Target: a density of 9.1 g/cm³ for CsAu (CsCl type), within 0.1 g/cm³. Setting: pressure. Method: PBEsol in VASP. Calculations are available only at 0, 1.5, 3 and 4.5 GPa.

The first run, at 0 GPa, gives 7.6 g/cm³. The value so far is too low. Since pressure raises the density, the next run uses 1.5 GPa. It gives 8.2 g/cm³.

Still short of the target. A run further on, at 3 GPa, yields 8.7 g/cm³. A straight line through the last two points meets the target near 4.2 GPa. We take 4.5 GPa, the nearest setting, which gives 9.1 g/cm³. The tolerance is met, and the search ends here.